The task is to pick, from 8 films that contain indium, one with an ionisation energy of 5.596 eV, allowing 0.030 eV either way. The ionisation energy of each candidate is calculated with r2SCAN+rVV10 in the unnamed plane-wave code, one at a time. Before these calculations, the structures had been relaxed with another method, PBEsol. The following table gives, for each candidate, the band gap found in earlier calculations.

| candidate | crystal structure | film | band gap (eV) |
|---|---|---|---|
| AlIn2Cu3O6(100) | C2/m | 5.1 Å | 1.296 |
| La2ScInO6(010) | P2_1/c | 8.8 Å | 3.234 |
| GaIn3AsN3(11-20) | P3m1 | 5.4 Å | 0.242 |
| In3AsPN(11-20) | P3m1 | 6.0 Å | 0.734 |
| AlInAsP(11-20) | R3m | 16.3 Å | 1.174 |
| AlInCu2O4(10-10) | P-3m1 | 10.6 Å | 0.652 |
| AlIn4As2P3(11-20) | R3m | 4.2 Å | 2.023 |
| AlGaInSb2P(110) | C222_1 | 17.2 Å | 0.953 |

Our choice was guided by earlier results for films that contain indium, which show that those with a larger band gap mostly also have a higher ionisation energy. The calculation for In3AsPN(11-20), the first candidate, gives 5.217 eV. Since we are below the target, we look for a larger band gap. For AlIn2Cu3O6(100) it is 1.296 eV, and the result is 5.585 eV. So this is the crystal that was sought, and the search ends at this point.